Using r2SCAN in the unnamed plane-wave code, we work through 10 oxygen-doped crystals that contain sulfur, one at a time, in search of a gap between filled and empty levels of 0.6 eV within 0.1 eV.

Earlier calculations give the change in volume per atom of each candidate, as the following table lists.

```
candidate     crystal structure                     defect  change in volume (%)
BaAl2Se2S2                 Cccm  O-doped, cell of 28 atoms                  -2.2
CdAg2SnSe2S2               Fmm2  O-doped, cell of 32 atoms                  -2.6
CuBS2                     I-42d  O-doped, cell of 32 atoms                  -1.1
ZnAg2SiS4                    Pc  O-doped, cell of 32 atoms                  -1.6
AgSbS                      Pnma  O-doped, cell of 24 atoms                  -3.1
KCSN                       Pbcm  O-doped, cell of 32 atoms                   0.0
Ag2HgSiSe2S2                 C2  O-doped, cell of 32 atoms                  -2.3
PdS                      P4_2/m  O-doped, cell of 32 atoms                  -2.3
Cu2ZnSnS4                 I-42m  O-doped, cell of 32 atoms                  -2.5
ScZrAgS4                   Imma  O-doped, cell of 28 atoms                  -2.3
```

For oxygen-doped crystals that contain sulfur, earlier results link a larger change in volume per atom to a mostly larger gap between filled and empty levels, and the search relies on this link.

1. The first candidate is O-doped CdAg2SnSe2S2, and its gap between filled and empty levels comes out as 0.2 eV.
2. Since the result is too low, the next candidate has a larger change in volume per atom. We choose O-doped Ag2HgSiSe2S2 (-2.3 %) and obtain 0.6 eV.

With this value within the tolerance, the search has found its crystal after two runs.